Finding the thickness of a film with (110) faces that gives CdS (zinc blende) a prescribed electron affinity

At what thickness of a film with (110) faces does the electron affinity of CdS (zinc blende) come to 4.40 eV? A result within 0.02 eV is accepted, and each run is made with PBE in VASP 6.6.1. All structures used here had been relaxed beforehand, with PBEsol. Only a limited set of settings is available for the calculations, namely 6.2, 8.2, 10.3 and 12.4 Å.

The search is begun at 10.3 Å, where 4.28 eV is found. This is too low, and from a single run the direction of the next step cannot be known. A second run is therefore made at 12.4 Å, giving 4.39 eV. Since this lies within the tolerance, no further run is needed.